We calculate the Young's modulus of 10 crystals that contain aluminium one after the other with MACE-MPA-0 in MACE 0.3.16, until a value lies within 4.00 GPa of 116.77 GPa.

The candidates and their mean nearest-neighbour distances, as obtained in earlier calculations, are as follows.

| candidate | structure | mean nearest-neighbour distance (Å) |
|---|---|---|
| Ti2Al5Ru | P4/mmm | 2.699 |
| TiAl2W3C2 | P-3m1 | 2.272 |
| AlCoNO | Pmc2_1 | 1.869 |
| Al5As4P | I-4 | 2.429 |
| Al2SiGeO7 | Cm | 1.715 |
| Al4NiCu2 | R3m | 2.582 |
| AlGa2Sb2As | Imm2 | 2.594 |
| Al4P3N | Amm2 | 2.157 |
| MgAlIn3CdO8 | R3m | 2.048 |
| Al2InAsP2 | Cm | 2.431 |

Earlier results show a trend for crystals that contain aluminium. Those whose mean nearest-neighbour distance is larger mostly have a lower Young's modulus, and this guides the selection. We start with MgAlIn3CdO8: 143.50 GPa. The result exceeds the target. Moving to a larger mean nearest-neighbour distance, we take Al4P3N (2.157 Å), which gives 115.41 GPa. This crystal fits the requirement within the tolerance, which completes the search after two runs.